Finding the strain along [0001] under uniaxial stress that gives SiC (P6_3mc) a chosen isotopically pure lattice thermal conductivity at 300 K

Using PET-OMat-S in UPET 0.3.1, we look for the strain along [0001] under uniaxial stress at which SiC (P6_3mc) has an isotopically pure lattice thermal conductivity at 300 K of 393.10 W/(m K), give or take 5.00 W/(m K). The available settings are -1.5, 0, +1.5 and +3 %. Calculations at any other setting cannot be requested.

Our first setting is 0 %. The result is 361.70 W/(m K). Since the result is too low and a single point says nothing about the direction, we add a run at −1.5 %, which gives 394.13 W/(m K). This meets the target within the tolerance, and the search is complete after two runs.